Calculations with PW91 in FLEUR MaX-R8.1 are run on 8 crystals of the Cu3Au type, one after the other, until one has a net spin moment per atom of 1.2 μB within 0.1 μB. Structures were taken from an earlier relaxation with PBEsol.

The table below lists the density of states near the Fermi level of each candidate from earlier calculations.

| candidate | DOS within 0.2 eV of the Fermi level (states/eV per atom) |
|---|---|
| CoCu3 | 1.005 |
| Fe3Ni | 1.381 |
| AgRu3 | 1.442 |
| GaFe3 | 0.542 |
| Ni3Pt | 1.615 |
| MnNi3 | 1.090 |
| Fe3Ge | 0.709 |
| FeNi3 | 0.748 |

The choice is guided by earlier results for crystals of the Cu3Au type. In these, the net spin moment per atom is mostly smaller where the density of states near the Fermi level is higher.

First candidate: Ni3Pt. Result: 0.5 μB.

This is too low. A crystal with a lower density of states near the Fermi level is next: MnNi3, with 1.090 states/eV per atom. It gives 1.1 μB.

This crystal is the one that was looked for.